# Searching among crystals that contain phosphorus for a prescribed Fermi velocity

Which of 10 crystals that contain phosphorus has a Fermi velocity of 7.0 ×10⁵ m/s, within 0.2 ×10⁵ m/s, is examined here with PW91 in VASP, the Fermi velocity being calculated for one candidate at a time. As a starting point, the mean nearest-neighbour distance of each candidate, as determined in earlier calculations, is shown below.

<table>
<tr><th>candidate</th><th>structure</th><th>mean nearest-neighbour distance (Å)</th></tr>
<tr><td>NiP</td><td>Cmcm</td><td>2.2929</td></tr>
<tr><td>HfMoPC</td><td>P3m1</td><td>2.3259</td></tr>
<tr><td>WP</td><td>wurtzite</td><td>2.4036</td></tr>
<tr><td>WP</td><td>zinc blende</td><td>2.3516</td></tr>
<tr><td>SnP</td><td>rock salt</td><td>2.8000</td></tr>
<tr><td>InP</td><td>rock salt</td><td>2.7712</td></tr>
<tr><td>WP</td><td>rock salt</td><td>2.4874</td></tr>
<tr><td>NbP</td><td>rock salt</td><td>2.5479</td></tr>
<tr><td>WP</td><td>WC type</td><td>2.4716</td></tr>
<tr><td>WP</td><td>NiAs type</td><td>2.4730</td></tr>
</table>

Earlier results indicate that, within crystals that contain phosphorus, the Fermi velocity mostly rises with the mean nearest-neighbour distance: those with a larger mean nearest-neighbour distance have a higher Fermi velocity. The search was directed on this basis. Calculation of HfMoPC as the first candidate yields 3.1 ×10⁵ m/s. The value is too low, and WP (rock salt), having a larger mean nearest-neighbour distance of 2.4874 Å, is therefore examined. It gives 5.0 ×10⁵ m/s. The result lies below the target. Accordingly, NbP, whose mean nearest-neighbour distance of 2.5479 Å is larger, is calculated next and gives 6.5 ×10⁵ m/s. To raise the result, a crystal with a larger mean nearest-neighbour distance is selected: InP (2.7712 Å). Its calculation yields 7.1 ×10⁵ m/s. The candidate meeting the target is InP, with 7.1 ×10⁵ m/s.